Using B3LYP as run in VASP, calculations are performed for GaCuO2 (R-3m) at several values of the share of Ga replaced by In until its band gap lies within 0.04 eV of 2.24 eV. All structures entering these calculations had previously been relaxed with PBEsol. Runs can be carried out only at 0, 33.3, 66.7 and 100 %, so the answer has to be found among these settings.

As a starting point, a run at 0 % yields 2.86 eV.

With the first run at an extreme setting and its value too high, all remaining choices lay on one side. Of these, 33.3 % was taken next. Its result was 2.52 eV.

By a linear estimate from the two most recent runs, the target lies at about 61 %. The calculation at the nearest available setting, 66.7 %, gives 2.26 eV.

This is close enough to the target to end the search, which took three runs in total.